**Finding the pressure that gives MnS (rock salt) a set maximum atomic spin moment**

We want to find the pressure at which the maximum atomic spin moment of MnS (rock salt) reaches 3.710 μB, within 0.030 μB. We answer this with calculations using LDA in FLEUR MaX-R8.1. Before these calculations, the structures had been relaxed with a different method, PBE. Only the following settings are possible for the runs: 0, 3, 6 and 12 GPa.

We begin with a run at 0 GPa. It gives 3.856 μB. The search started at one end of the range, and the result was too high. That leaves only the settings on one side. I chose 6 GPa for the next run. The result was 3.580 μB.

From the last two runs, a straight line puts the target near 3.2 GPa. We use 3 GPa, which is nearest. This gives 3.723 μB. This is within the tolerance of the target, so the search ends.